Using PBE in VASP, we seek the strain along [11-20] under uniaxial stress for which the volume per atom of CoCuSn2 (P-6m2) comes to 18.07 Å³, allowing a tolerance of 0.01 Å³. Only the settings -3, -2, -1 and 0 % were available for the calculations, and any answer must be drawn from them.

Starting at 0 %, the calculation returns 18.17 Å³.

The value so far was too high. Because stretching a crystal usually gives it more volume, the next run used −2 %, which gave 18.10 Å³.

A linear estimate from the last two runs points to about −2.9 %, so we run at −3 %, the closest available setting, and obtain 18.07 Å³.

This meets the target of 18.07 Å³ within the tolerance, and the search stops.